We look for the biaxial strain in the (110) plane at which the volume per atom of Ta5Si3 (I4/mcm) equals 15.964 Å³, allowing a tolerance of 0.020 Å³. The answer comes from calculations with r2SCAN in GPAW 26.7.0. The runs were limited to -1, -0.5, 0, +0.5 and +1 %, and any answer has to be chosen from among these settings.

At -1 %, the starting point, the result is 15.649 Å³.

Because stretching a crystal usually gives it more volume, a result that is too low tells us which side to search on. The next run uses -0.5 % and gives 15.752 Å³.

The last two results, joined by a straight line, reach the target at about +0.53 %. Taking the nearest available setting, +0.5 %, gives 15.960 Å³.

This is close enough to 15.964 Å³ to stop, after three runs in total.